Our target is a strain normal to the plane of -2.065 % for Hg4Se3S (P3m1), with a tolerance of 0.200 %. The setting we vary is the biaxial strain in the (0001) plane, and each run uses r2SCAN in VASP. Only the settings -2.4, -1.2, +1.2 and +2.4 % can be used for runs.

At -2.4 %, the first calculation gives 2.209 %. The current value is too high. Since a crystal that is stretched in a plane usually gets thinner across it, the next setting has to lie on the side that corrects this, which is -1.2 %. It gives 1.086 %.

Drawing a straight line through the last two results, we expect the target near +2.2 %. We run the closest available setting, +2.4 %, and get -2.060 %. The result is within the tolerance, which ends the search.